Using VASP and PBE, we look for the pressure at which the calculated lattice parameter a of MoC (WC type) equals 2.909 Å, allowing a deviation of 0.002 Å. You are limited to the settings 0, 3, 6, 9 and 12 GPa, and no runs can be made at values in between.

We begin with a run at 0 GPa, which gives 2.917 Å.

Since the value is too high and pressure usually shortens the lattice parameters, there is no need to test settings on the other side. The next run, at 3 GPa, produces 2.908 Å.

This lies within the tolerance of the target, so the search ends here.